## Searching crystals of three elements for a wanted c-axis phonon-limited resistivity at 300 K

The task: among 11 crystals of three elements, find a crystal with a c-axis phonon-limited resistivity at 300 K of 25.7 μΩ cm, within 1.0 μΩ cm. The unnamed code with PBEsol calculates one candidate after another.

The following table collects the Drude plasma energy of the candidates, as earlier calculations give it.

```
candidate,structure,Drude plasma energy (eV)
NbRuGe,P-6m2,5.522
ZrVC,R3m,4.391
TaCo2Rh,P4/mmm,4.627
TaAl2Ru3,P4/mmm,4.902
TiTaRe2,P4mm,5.856
ZrTaGe2,P4/mmm,4.333
TiAlMo2,P4/mmm,4.699
ZrNbN2,P-6m2,4.277
LaAl2Ge2,P-3m1,4.401
BaRu2P2,I4/mmm,3.382
WMoC,I-4m2,4.748
```

Earlier results for crystals of three elements show that those with a higher Drude plasma energy mostly have a lower c-axis phonon-limited resistivity at 300 K, and this guides the choice of the next candidate.

The search starts with ZrVC, whose c-axis phonon-limited resistivity at 300 K comes out as 29.5 μΩ cm. Since the value is too high, we choose LaAl2Ge2, with a higher Drude plasma energy of 4.401 eV. The calculation gives 86.8 μΩ cm. Here the rule of thumb fails: LaAl2Ge2 moves away from the target, which shows that the Drude plasma energy is only part of the picture. A higher Drude plasma energy should bring the value down, so we try TiTaRe2 (5.856 eV) and find 10.2 μΩ cm. From a straight line through the last two results, the target corresponds to a Drude plasma energy of about 5.562 eV. Of the crystals left, NbRuGe (5.522 eV) fits best and returns 18.2 μΩ cm. Too low, so we pick a crystal with a lower Drude plasma energy, namely WMoC at 4.748 eV. It yields 25.2 μΩ cm. So the search ends here, with the crystal it looks for.